Calculations with PBEsol in Quantum ESPRESSO 7.5 are used to determine the biaxial strain in the (001) plane at which the Poisson's ratio of Al2SbAs (P-4m2) comes to 0.276, within a tolerance of 0.001. Runs can be made at -0.75, 0, +0.75 and +1.5 %, but not at values in between or beyond these.

We begin at 0 %, where the calculation yields 0.270. The value so far lies below the target. Since one run cannot show the direction to go, we try +1.5 % next and obtain 0.259. The linear estimate based on the two most recent runs is about -0.82 %. Since -0.75 % is the nearest setting available, we calculate there and find 0.276. Since this is within the tolerance, no further runs are needed, and the search ends after three runs.